**Identifying a crystal with a given minimum direct gap among crystals of three elements**

We search 14 crystals of three elements for one with a minimum direct gap of 3.359 eV within 0.200 eV, calculating minimum direct gap with HSE06 in VASP for one candidate at a time. Crystal structures were relaxed beforehand with LDA.

The following table lists the known mean atomic mass of each candidate.

| candidate | mean atomic mass (u) |
|---|---|
| BaTiO3 (cubic perovskite) | 46.64 |
| Ga3As2P (I-4m2) | 65.00 |
| Li8GeO6 (P6_3cm) | 14.94 |
| Si2SnO6 (C222) | 30.10 |
| Al3BSb4 (P-4m2) | 72.35 |
| BiSbO4 (Cmcm) | 65.79 |
| In2CS (R3m) | 68.43 |
| Si2GeO6 (C222) | 24.98 |
| Ta3NbO10 (Pm) | 56.84 |
| Al2CS (P3m1) | 24.51 |
| AlGa5N6 (P3m1) | 38.30 |
| La2SO2 (P-3m1) | 68.38 |
| Mg5SeS4 (I4/mmm) | 32.87 |
| ScAl3N4 (P-43m) | 22.74 |

Among crystals of three elements, previous calculations indicate that those with a higher mean atomic mass mostly have a smaller minimum direct gap, which is used to select the next candidate.

Starting with In2CS, the minimum direct gap is 0.542 eV.

The value falls short of the target. Mg5SeS4, whose mean atomic mass is lower at 32.87 u, is calculated next. It gives 3.743 eV.

A straight line through the last two results places the target at a mean atomic mass of about 37.14 u. The closest remaining candidate is AlGa5N6 (38.30 u), which gives 3.717 eV.

This is above the target, so the next candidate has a higher mean atomic mass: BaTiO3, with a mean atomic mass of 46.64 u. It gives 3.266 eV.

The crystal therefore matches the target of 3.359 eV within tolerance, after four runs.